## Which of the films that contain indium has the wanted ionisation energy

We look for an ionisation energy of 7.58 eV, within 0.10 eV, among 15 films that contain indium. The candidates are calculated one after the other with LDA, run in Quantum ESPRESSO. Earlier calculations give the mean nearest-neighbour distance of each candidate. The table below lists these values.

```
candidate           crystal structure                     film  mean nearest-neighbour distance (Å)
GaInAsN(11-20)                   P3m1                    3.5 Å                               2.0516
ScInN2(010)                      Pmmn                    9.0 Å                               2.2117
GaIn2P3(100)                     Imm2                    8.0 Å                               2.3840
Ga3InO6(100)                        –  12 Å, In at the surface                               1.8629
In2Si2O7(110)                    C2/m                   15.4 Å                               1.7090
AlGaInN3(001)                    P2_1                    4.9 Å                               1.8536
InP(110)                  zinc blende                   10.3 Å                               2.5046
MgGaInO4(11-20)                   R3m                    8.3 Å                               1.9371
Sc2InN3(110)                   I4/mmm                    4.5 Å                               2.1365
GaInO3(10-10)                P6_3/mmc                    8.6 Å                               1.9473
Al3In2As3P2(11-20)                R3m                    8.1 Å                               2.4197
InGaZnO4(11-20)                   R3m                    4.9 Å                               1.9156
InBP2(11-20)                      R3m                    3.6 Å                               2.0199
In2O3(0001)                      R-3c                    7.2 Å                               2.0412
AlInCu2O4(010)                   C2/m                    6.0 Å                               1.8380
```

For films that contain indium, earlier results suggest a pattern. Where the mean nearest-neighbour distance is larger, the ionisation energy is mostly lower. We let this guide the search.

First in line is GaInAsN(11-20). The calculated ionisation energy is 5.33 eV.

The result falls short of the target. So we look for a smaller mean nearest-neighbour distance and take AlInCu2O4(010), with 1.8380 Å. Its result is 4.99 eV.

The result for AlInCu2O4(010) moved away from the target, against the rule of thumb. So the mean nearest-neighbour distance is not all that matters. The search goes on. We are below the target, so the next crystal should have a smaller mean nearest-neighbour distance. In2Si2O7(110) fits, with 1.7090 Å, and gives 7.60 eV.

This crystal meets the target of 7.58 eV. The search took three runs.